### Adjusting the pressure to set the volume per atom of GaInAsN (R3m)

For GaInAsN (R3m), the question is which pressure brings the volume per atom to 19.2 Å³, within 0.1 Å³. Runs with PBE in VASP settle it. Calculations are available only at the following settings: 0, 2, 4 and 8 GPa.

At 0 GPa, the starting point, the result is 19.7 Å³. The value so far is too high. Since pressure lowers the volume per atom, the next setting lies on the side that corrects this, and it is 4 GPa. It gives 18.8 Å³. Drawing a straight line through the last two results, we expect the target at about 2.2 GPa. The closest setting we can use is 2 GPa. It gives 19.2 Å³. The result meets the target of 19.2 Å³ within the tolerance, which ends the search after three runs.